## Which of the crystals that contain hafnium comes closest to the wanted formation energy

Which of 15 crystals that contain hafnium has a formation energy of −0.793 eV/atom, within 0.040 eV/atom? To find out, we calculate the formation energy for one candidate after another with rev-vdW-DF2 in Quantum ESPRESSO 7.5. We already have the mean atomic mass for all candidates, and it is listed here.

| candidate | mean atomic mass (u) |
|---|---|
| ZrHfTiSe6 (P3m1) | 87.93 |
| Hf5Te4Se6 (P3m1) | 125.11 |
| ZrHfSe4 (P2/m) | 97.60 |
| HfWTeS3 (P3m1) | 97.69 |
| HfW3Te2Se6 (P-6m2) | 121.59 |
| ZrHfPtSe6 (R3) | 104.29 |
| HfWSe4 (Pmn2_1) | 113.04 |
| Hf3TaTe6Se2 (P3m1) | 136.66 |
| HfMoTe2Se2 (P2/m) | 114.60 |
| Hf2TiTe6 (C2/m) | 130.05 |
| HfCl3 (P-31m) | 71.21 |
| Hf2W2Te6SeS (Pm) | 133.44 |
| Hf3WTe8 (Imm2) | 145.01 |
| HfPdTe4 (P-3m1) | 132.55 |
| HfTiTe2Se2 (Pm) | 106.58 |

For crystals that contain hafnium, earlier results suggest that the mean atomic mass and the formation energy mostly rise together, so those with a higher mean atomic mass tend to have a higher formation energy. This guides the choice.

1. A first calculation for HfPdTe4 gives a formation energy of −0.521 eV/atom.
2. Because the result is too high, we choose HfW3Te2Se6 next, whose mean atomic mass of 121.59 u is lower. Its value is −0.531 eV/atom.
3. The target lies below this value. The next crystal should have a lower mean atomic mass, and HfTiTe2Se2, at 106.58 u, is chosen. Its result is −1.004 eV/atom.
4. Drawing a straight line through the two latest results suggests a mean atomic mass of roughly 113.28 u. The closest remaining crystal is HfWSe4, at 113.04 u, which yields −0.756 eV/atom.

Since the result agrees with the target value, −0.793 eV/atom, within the tolerance, this is the crystal we wanted.